Calculations with PBEsol in VASP are used to track down the biaxial strain in the (001) plane at which the mean nearest-neighbour distance of RuSi (CsCl type) comes to 2.522 Å, allowing a margin of 0.002 Å. Because runs can only be performed at -1.6, -0.8, 0, +0.8 and +1.6 %, the question comes down to choosing among these settings.

A first calculation at +1.6 % yields 2.541 Å. It is known that stretching a crystal usually moves its atoms apart. Since the value found so far is too high, the search shifts accordingly to 0 %, where the result is 2.521 Å.

That is within the tolerance, so the search ends there, after two runs. To reach exactly 2.522 Å, interpolation between the runs points to about +0.080 %.